Question: at which share of Si replaced by Sn does the mean nearest-neighbour distance of Si3N4 (P6_3/m) reach 1.853 Å, within 0.010 Å? Calculations with r2SCAN in the unnamed plane-wave code are used to answer it. Runs are possible only at the following settings: 0, 16.7, 66.7, 83.3 and 100 %.

At 16.7 %, the first calculation yields 1.748 Å. The value is too low. With a single run the direction is unknown, so a second run follows at 0 %, giving 1.732 Å. Since the result moved away from the target, the search turns to 66.7 %. It gives 1.858 Å. With this result inside the tolerance of the target, the search is complete.